We search 11 crystals that contain nitrogen for a formation energy of -1.24 eV/atom. The tolerance is 0.05 eV/atom. Candidates are calculated one at a time with PET-OMat-S in UPET.

The mean nearest-neighbour distance of every candidate is known from earlier calculations. Here they are.

| candidate | mean nearest-neighbour distance (Å) |
|---|---|
| ZrHf4N5 (Immm) | 2.2559 |
| Hf2Nb2N3 (R3m) | 2.2289 |
| YSc4AlN6 (P4mm) | 2.1627 |
| Hf2Nb2RuN5 (R3m) | 2.1954 |
| Li4BN2Cl (P4/mmm) | 1.8836 |
| LuAlN2 (P4/mmm) | 2.2430 |
| Sc3Al2InN6 (C2) | 2.1374 |
| Ga4InN5 (R3m) | 1.9778 |
| Zr2Ti2CN3 (R3m) | 2.2049 |
| BaMgTa2N4 (I-4m2) | 2.1578 |
| Y2Sc3AlIn2N8 (Pmm2) | 2.2594 |

The trend holds within crystals that contain nitrogen. Earlier results link a larger mean nearest-neighbour distance to a lower formation energy in most cases. So the mean nearest-neighbour distance guides the choice. The search begins with ZrHf4N5, which gives -1.81 eV/atom. Too low. The next choice is Sc3Al2InN6, whose mean nearest-neighbour distance is smaller, at 2.1374 Å. Its result is -1.25 eV/atom. This is the crystal we wanted. No further candidates are needed.